Tuning the mean nearest-neighbour distance of TiSi (Pnma) through the shear strain between [010] and [001]

This page records a search for the shear strain between [010] and [001] that gives TiSi (Pnma) a mean nearest-neighbour distance of 2.461 Å, within 0.001 Å. All runs were made with PBEsol in the unnamed code. Runs can be performed at the following settings only: 0, +1.5, +3 and +4.5 %.

A starting run at +4.5 % yields 2.440 Å.
Too low a value was returned by the first run, made at an extreme setting. This left settings on a single side, of which +3 % was taken next. It gave 2.451 Å.
A straight line through the last two runs reaches the target at about +1.6 %. The nearest available setting, +1.5 %, gives 2.461 Å.
The result lies close enough to the target, and no further runs are needed. In total, three runs were made.